Using MACE-MPA-0+D3(BJ) in MACE 0.3.16, we search for the share of Te replaced by Se at which the lattice parameter c of Bi2Sb2Te3S3 (Cm) lies within 0.0300 Å of 19.3329 Å. In this exercise the calculations can be carried out only at the settings 0, 16.7, 66.7, 83.3 and 100 %, so the answer must be chosen from among these values.

Starting at 100 %, we find 18.6486 Å.

The value from the first run, made at an extreme setting, is too low. Because no setting lies further out on that side, the search must turn toward the others, and the next run, with 83.3 %, gives 18.8882 Å.

The straight line through the two latest runs meets the target at about 52 %. Taking the nearest available setting, 66.7 %, we find 19.0679 Å.

The value moved the right way, though not far enough. A run further on, at 0 %, gives 19.4136 Å.

If the last two results are joined by a straight line, the target falls at about 16 %. We calculate at 16.7 %, the available setting nearest to it, and get 19.3280 Å.

The result lies within the tolerance, and the search for 19.3329 Å is complete after five runs.